At which pressure does the lattice parameter b of Sc2AlInN4 (Pmmm) reach 4.427 Å, within 0.006 Å? This was determined by PBEsol calculations in Quantum ESPRESSO. Calculations are available only at 0, 5, 10, 15 and 20 GPa.

At 0 GPa, the initial calculation yields 4.463 Å. So far the value is too high. It is known that pressure usually shortens the lattice parameters. The search therefore continues with 5 GPa, and the result is 4.426 Å.

The result is within the tolerance, so no further runs are needed. The search required two runs in total. An interpolation between the runs places the exact target of 4.427 Å near 4.86 GPa.